Screening crystals that contain niobium for a chosen Young's modulus

The question here is which of 14 crystals that contain niobium has a Young's modulus of 293 GPa, within 6 GPa. We calculate the Young's modulus one candidate at a time with PET-MAD-S 1.6 in UPET 0.3.1.

Earlier calculations give us the formation energy of every candidate, as listed here:

| candidate | structure | formation energy (eV/atom) |
|---|---|---|
| Nb4AsP3 | Cc | -1.02 |
| Ti2NbN3 | P-3m1 | -1.71 |
| Ta2NbAl12W | Pmmm | -0.36 |
| Zr2NbCN2 | Imm2 | -1.48 |
| Ti3Nb2V2N7 | R3m | -1.52 |
| Nb4P3C | P3m1 | -0.77 |
| NbAl3 | I4/mmm | -0.47 |
| TiNbSi4 | F222 | -0.54 |
| NbV3Rh12 | Im-3m | -0.45 |
| TaNbSbAs | Cm | -0.38 |
| Hf2TaNbC4 | Imma | -0.93 |
| Nb4AsN3 | C2 | -0.81 |
| TiNbSi2 | R-3m | -0.39 |
| Ta3NbGe2Se2 | C2 | -0.44 |

Among crystals that contain niobium, earlier results show that a higher formation energy mostly comes with a lower Young's modulus. This guides which candidate we try next.

The first candidate is Ti3Nb2V2N7, which gives 332 GPa.

Too high. Zr2NbCN2, whose formation energy is -1.48 eV/atom, is higher in formation energy and gives 350 GPa.

With Zr2NbCN2 we actually got further from the target, which the rule of thumb didn't predict. Clearly the formation energy doesn't decide everything. We are above the target, and a crystal with a higher formation energy comes next: Hf2TaNbC4, at -0.93 eV/atom. Its result is 411 GPa.

That went the wrong way: Hf2TaNbC4 took us away from the target. The formation energy is only a rough guide. Since the result is too high, we moved to a higher formation energy and calculated TaNbSbAs (-0.38 eV/atom), obtaining 201 GPa.

A straight line through the two latest results crosses the target at a formation energy of about -0.62 eV/atom. So we pick TiNbSi4, with -0.54 eV/atom, and get 294 GPa.

That matches the target of 293 GPa, and we can stop after five runs.